### What thickness of a film with (11-20) faces gives GaAlN2 (P3m1) the electron affinity we are after

Calculations with revPBE, run in SIESTA, are used to find the thickness of a film with (11-20) faces that brings the electron affinity of GaAlN2 (P3m1) to 3.518 eV, allowing 0.020 eV either way. Before any of these values were calculated, the structures were relaxed using PBEsol. Only certain settings are open to the calculations here, namely 4.7, 6.3, 7.9 and 9.4 Å.

Starting at 9.4 Å, we obtain 3.127 eV. The search began at an extreme setting, and the result came out too low. That leaves settings on one side only. Trying 7.9 Å next gives 3.200 eV. Since the last step helped but did not reach the target, the following run is further along, at 4.7 Å, with a result of 3.531 eV. Close enough to the target of 3.518 eV, that result ends the search.